# The maximum zone-centre phonon frequency without LO shift of crystals of two elements and the search for a given value

The question was which of 13 crystals of two elements has a maximum zone-centre phonon frequency without LO shift of 297 cm⁻¹, within 20 cm⁻¹. The maximum zone-centre phonon frequency without LO shift had to be calculated with PBE in SIESTA for one candidate at a time.

For each candidate, the bulk modulus has been calculated previously and is given in the following table.

\begin{tabular}{lrr}
\hline
candidate & structure & bulk modulus (GPa) \\
\hline
TaC & zinc blende & 230 \\
NiS & NiAs type & 137 \\
Ti3Sn & Cu3Au type & 111 \\
LaTe & rock salt & 58 \\
MoN & WC type & 355 \\
AlN & zinc blende & 188 \\
GaNi & CsCl type & 168 \\
BaF2 & fluorite & 63 \\
OsSi & P2\_13 & 223 \\
TiNi & CsCl type & 174 \\
CoSi2 & fluorite & 175 \\
ZnTe & wurtzite & 50 \\
MgAg & CsCl type & 65 \\
\hline
\end{tabular}

In earlier results for crystals of two elements, the bulk moduli and maximum zone-centre phonon frequencies without LO shift mostly rise together, a higher bulk modulus going with a higher maximum zone-centre phonon frequency without LO shift. I used this when choosing among the candidates.

1. Starting with LaTe, I obtained a maximum zone-centre phonon frequency without LO shift of 147 cm⁻¹.
2. This value is too low. A higher bulk modulus was called for, so I chose Ti3Sn, at 111 GPa, which gave 239 cm⁻¹.
3. Joining the last two results by a straight line suggests a bulk modulus of about 144 GPa. I took NiS (137 GPa), the nearest of those left, and obtained 291 cm⁻¹.

This crystal is therefore the one sought, found after three runs.